The task is to find the strain along [0001] under uniaxial stress that brings the volume per atom of LaYO3 (P3m1) to 14.59 Å³, within 0.01 Å³. Calculations with PBEsol in VASP 6.6.1 answer it. At present the workflow accepts just the settings -0.5, 0, +0.5 and +1 %.

We begin with a run at 0 %, which gives 14.62 Å³.

The current value is too high, and stretching a crystal usually gives it more volume. The next run therefore uses −0.5 % and returns 14.59 Å³. This is within the tolerance, so the search ends.